Search over pressure for a chosen lattice parameter c of CdGeSn2O4 (Cm)

The question is at which pressure the lattice parameter c of CdGeSn2O4 (Cm) reaches 10.911 Å, within 0.020 Å. This is answered by calculations with rev-vdW-DF2 in VASP. Only a fixed set of settings can be used for the runs, namely 0, 1.5, 3 and 4.5 GPa.

The initial run was done at 0 GPa and yields 11.313 Å. The value so far is too high. Since pressure usually shortens the lattice parameters, the next run uses 1.5 GPa, which gives 11.146 Å.

A linear estimate from the last two runs puts the target at about 3.6 GPa. The closest setting available, 3 GPa, was used and gives 11.023 Å. The linear estimate based on the last two points is about 4.4 GPa. Since 4.5 GPa is the nearest setting that can be used, it was run next and yields 10.922 Å. The result is close enough to the target of 10.911 Å, and four runs were needed in total.